At what number of layers does HgI2 (P4_2/nmc) reach an electron affinity of 4.58 eV, within 0.03 eV? I addressed this with a series of PBE+D3(BJ) calculations in Quantum ESPRESSO 7.5. Calculations can be carried out only at the following settings: 1, 2, 3 and 5 layers.

My first run used 5 layers and gave a value of 4.78 eV. Starting from an extreme setting gave a value that was too high. With every remaining setting on one side, 3 layers was tried next, and the result was 4.67 eV. The result approached the target but did not reach it. Going on to 2 layers gave 4.56 eV. This is close enough to 4.58 eV to fall within the tolerance, so no further runs were needed.